Searching point defects in crystals that contain barium for a wanted change in volume per atom

Task: which of 11 point defects in crystals that contain barium has a change in volume per atom of -2.165 %, within 0.200 %? We calculate the change in volume per atom with r2SCAN in VASP 6.6.1, one candidate at a time. Here is the distance to the site's neighbours for each candidate, taken from earlier calculations.

| candidate | crystal structure | defect | mean distance to neighbours (Å) |
|---|---|---|---|
| Ba2SrSn3O9 | P-3m1 | N-doped, cell of 30 atoms | 2.10 |
| Ba2AlSbO6 | Fm-3m | Cd-doped, cell of 40 atoms | 2.16 |
| BaCoO3 | P6_3/mmc | 16.7% Sr | 2.85 |
| BaO | rock salt | F-doped, cell of 32 atoms | 2.86 |
| BaI2 | P-62m | Se-doped, cell of 27 atoms | 3.29 |
| BaFe2As2 | I4/mmm | La-doped, cell of 25 atoms | 3.65 |
| BaCdSbF | P4/nmm | 25% Si | 2.74 |
| Ba2ZrTaO6 | P4/mmm | K-doped, cell of 30 atoms | 2.96 |
| BaZnSO | Cmcm | 12.5% In | 2.14 |
| BaIF | P4/nmm | O-doped, cell of 24 atoms | 2.71 |
| BaAlSi | P-6m2 | 25% Ga | 2.51 |

Which candidate comes next? For point defects in crystals that contain barium, earlier results help. A larger distance to the site's neighbours there mostly means a smaller change in volume per atom.

We start with BaZnSO with 12.5% In. Its change in volume per atom comes out as 2.247 %. The result is too high, so we go to a larger distance to the site's neighbours. The next candidate is K-doped Ba2ZrTaO6 (distance to the site's neighbours 2.96 Å). We get -0.906 %. We draw a straight line through the last two results. It points to a distance to the site's neighbours of about 3.29 Å. The closest remaining crystal is Se-doped BaI2 (3.29 Å). Its result is -0.762 %. Se-doped BaI2 gives a result further from the target. This contradicts the rule of thumb. Other things besides the distance to the site's neighbours matter. We keep searching. To bring the value down toward the target, La-doped BaFe2As2 was taken next for its larger distance to the site's neighbours of 3.65 Å. The result was -2.340 %. This matches the target of -2.165 %. The search ends here.